Target: a mean nearest-neighbour distance of 2.84 Å within 0.01 Å. Candidates: 8 crystals of the WC type that contain platinum. Calculations: PET-OMat-S, UPET 0.3.1, one at a time. Candidates and their known mean atomic mass:

```
candidate  mean atomic mass (u)
AgPt                        151
AuPt                        196
CuPt                        129
PtIr                        194
NiPt                        127
PtMo                        146
FePt                        125
PtTe                        161
```

Earlier results for crystals of the WC type that contain platinum show that those with a higher mean atomic mass mostly have a larger mean nearest-neighbour distance. This guides the choice among the candidates.

Starting with AgPt, the mean nearest-neighbour distance comes out as 2.81 Å. Too low, so a crystal with a higher mean atomic mass is next: PtTe, with mean atomic mass 161 u. It gives 2.83 Å. This crystal is the one sought, and the search ends.